Selecting among crystals of space group R3m by effective hole mass

The aim is to find, among 13 crystals of space group R3m, one whose effective hole mass equals 0.98 mₑ within 0.03 mₑ. Candidates are calculated one at a time with GLLB-SC, using GPAW. The geometries entering these calculations had been relaxed with PBE. The band gap of each candidate is known from earlier calculations and is listed below.

```
candidate,band gap (eV)
Tl3SbTe3,1.31
TiSn3TeS7,0.42
MgHgS2,1.76
SiSnC2,1.93
TiSnPb2O6,4.22
SnPbTeS,0.65
GaAlN2,4.10
Ga2AsP,1.40
Zn3Be2Te3Se2,1.42
BaMgTeSe,3.36
BaTiO3,4.65
ZrSiC2,2.07
Al2SbP,1.24
```

Among crystals of space group R3m, a larger band gap mostly goes with a larger effective hole mass, according to earlier results. The search uses this trend.

We start with MgHgS2, which gives 0.41 mₑ.

Being below the target, the result calls for a larger band gap. The next candidate, BaMgTeSe at 3.36 eV, gives 0.50 mₑ.

To raise the result, we select BaTiO3, with a larger band gap of 4.65 eV. Its value is 1.93 mₑ.

A straight line through the last two results puts the target at a band gap of about 3.79 eV. Of the remaining candidates, GaAlN2 comes nearest (4.10 eV), and it gives 0.48 mₑ.

The linear estimate from the last two results places the target near a band gap of 4.29 eV. The closest remaining candidate is TiSnPb2O6, at 4.22 eV, which yields 0.98 mₑ.

This matches the target of 0.98 mₑ, so the search ends with this crystal.